The goal is to find the pressure at which the minimum direct gap for HfCdB2O6 (R-3) comes to 4.90 eV, within 0.02 eV. I ran PBE calculations in CP2K at several settings. Structural relaxation was done separately, with PBEsol, before any of these values were calculated. We can only run at 0, 1.5, 3, 4.5 and 6 GPa, which means the closest match among those is the best we can report.

The first setting tried is 0 GPa, which gives 4.56 eV. That first value was too low, and because it came from the setting at the edge of the range, there's just one direction left to try. 3 GPa came next and gave 4.74 eV.

Drawing a straight line through the last two results puts the target at roughly 5.7 GPa. The closest available setting, 6 GPa, gives 4.90 eV. That's within the tolerance, so the search is done.